Searching crystals that contain magnesium for a given band gap

The question here is which of 10 crystals that contain magnesium has a band gap of 4.2 eV, within 0.2 eV. We calculate the band gap one candidate at a time with rSCAN in GPAW. We took the structures as relaxed with PBE and did not relax them again. To guide the choice we have the mean atomic mass for all candidates, as listed here.

| candidate | mean atomic mass (u) |
|---|---|
| MgGa2SiO6 (P-6m2) | 29 |
| MgSc3HfIn3O12 (C2) | 44 |
| MgO (wurtzite) | 20 |
| MgZnIn4S8 (F-43m) | 58 |
| MgZn4SnO6 (Cm) | 42 |
| MgSc6HfO12 (C2) | 33 |
| MgCuBiBr (P4/mmm) | 94 |
| MgZn2O3 (Cm) | 34 |
| MgCuAsBr (P4/mmm) | 61 |
| MgZnSi2O6 (Cm) | 24 |

Earlier results give a useful rule for crystals that contain magnesium: where the mean atomic mass is higher, the band gap is mostly smaller. We let this guide the choice. We start with MgCuBiBr, and its band gap comes out as 0.0 eV. This is below the target. The next crystal is MgZn2O3, whose mean atomic mass of 34 u is lower. It gives 1.9 eV. As the result falls short of the target, MgO, with a lower mean atomic mass of 20 u, is calculated next and gives 4.1 eV. That matches the target of 4.2 eV, and we can stop after three runs.